### Which of the crystals that contain nickel has the wanted formation energy

The goal is to find which of 13 crystals that contain nickel has a formation energy of −0.54 eV/atom, within 0.03 eV/atom. The formation energy is calculated with PBE in VASP, one candidate at a time. Earlier calculations provide the volume per atom of all candidates. These values are listed below.

```
candidate    structure  volume per atom (Å³)
V5Ni4Si4          I4/m                 12.43
Ni2Ru2Si3Ge         Pm                 13.30
YNiSi3            Cmmm                 16.36
NiCuB             Fdd2                 10.04
NiCu5           P4/mmm                 11.78
Sc2AlNi2        P4/mbm                 16.17
AlCoNiPt          P4mm                 12.62
Er4Ni13C4         Cmmm                 12.73
Co2Ni2RhC2        Pbam                 10.27
Cr2Ni21B6        Fm-3m                  9.82
Ho3Ni2P6        I4/mmm                 18.28
CoNi3PdPt3        Pmm2                 13.42
Ca4Ni3C5          C2/m                 15.70
```

The choice of candidate follows earlier results. For crystals that contain nickel, the formation energy mostly falls as the volume per atom rises.

The first crystal to be calculated is Ni2Ru2Si3Ge. It gives −0.50 eV/atom. Since the value is too high, the search moves to a larger volume per atom. The next candidate is Ca4Ni3C5, with 15.70 Å³. It gives −0.19 eV/atom. The rule of thumb did not work for Ca4Ni3C5. Its result moved away from the target. Clearly, the volume per atom is not the only factor. The search goes on. Since the value is too high, the search moves to a larger volume per atom. The next candidate is Ho3Ni2P6, with 18.28 Å³. It gives −0.84 eV/atom. Following a linear estimate, the target should lie at a volume per atom of about 17.09 Å³. No remaining crystal is closer to this than YNiSi3, at 16.36 Å³. Its result is −0.69 eV/atom. The value lies below the target. A crystal with a smaller volume per atom is therefore next. This is Sc2AlNi2, at 16.17 Å³. The result is −0.55 eV/atom. The target of −0.54 eV/atom is met within the tolerance. The search over crystals took five runs.